The task is to find the pressure at which Al3InAs4 (P2/m) has a volume per atom of 18.1 Å³, to within 0.1 Å³. The calculations use r2SCAN in VASP. The data set covers the settings 0, 2.5, 5 and 7.5 GPa and no others.

A first calculation at 2.5 GPa yields 18.9 Å³. The value so far is too high. Since pressure lowers the volume per atom, the next setting to try is 5 GPa, which gives 18.5 Å³.

The last two results, joined by a straight line, reach the target at about 7.5 GPa. Taking the nearest available setting, 7.5 GPa, gives 18.1 Å³. This is within the tolerance, so the search ends here.